Of 11 crystals of space group Im-3m, one is sought whose density comes to 2.67 g/cm³, within 0.20 g/cm³. Each candidate is calculated in turn with PBE in VASP.

The table lists the known mean atomic mass of every candidate.

```
candidate  mean atomic mass (u)
La                          139
HfGe4                        94
GaRe4                       163
Si3Sn                        51
Sn3H                         89
PbF6                         46
Zr4F                         77
ScS4                         35
Zn3Se                        69
WTe4                        139
Hf4Cd                       165
```

The search is guided by a trend seen in earlier results for crystals of space group Im-3m: where the mean atomic mass is higher, the density is mostly higher as well.

The first candidate is HfGe4, with a density of 6.67 g/cm³. Too high, so the search moves to a lower mean atomic mass. The choice is PbF6, with 46 u, which gives 4.44 g/cm³. The result is too high. A crystal with a lower mean atomic mass follows, ScS4 at 35 u, and gives 2.76 g/cm³. Its result meets the target of 2.67 g/cm³ within the tolerance, and the search among the crystals ends.